# The Young's modulus we want: a search through crystals that contain iodine

I search 10 crystals that contain iodine for a Young's modulus of 39 GPa, within 1 GPa. Each candidate gets its own PBE calculation in VASP.

From earlier calculations, the candidates have the following values of volume per atom.

```
candidate	structure	volume per atom (Å³)
KSrI3	P4/mbm	49.845
K6IBrO2	P4/mmm	30.300
Ca4TeCI2	C2/m	30.126
KTlI2	P4/mmm	40.142
NaLaSbI	P4/mmm	35.072
Cs4HI2F	Cmmm	43.876
CsPbI3	cubic perovskite	52.616
Hg2As3I	C2/c	28.514
Cs2TeI6	Fm-3m	49.042
NaCaLaI6	P312	43.514
```

The choice follows a trend from earlier results for crystals that contain iodine: a larger volume per atom mostly comes with a lower Young's modulus.

1. The first candidate is K6IBrO2, with a Young's modulus of 31 GPa.
2. The value is too low. Next is Hg2As3I, with a smaller volume per atom of 28.514 Å³, and it gives 39 GPa.

It falls within the tolerance, so this crystal is the one, found after two runs.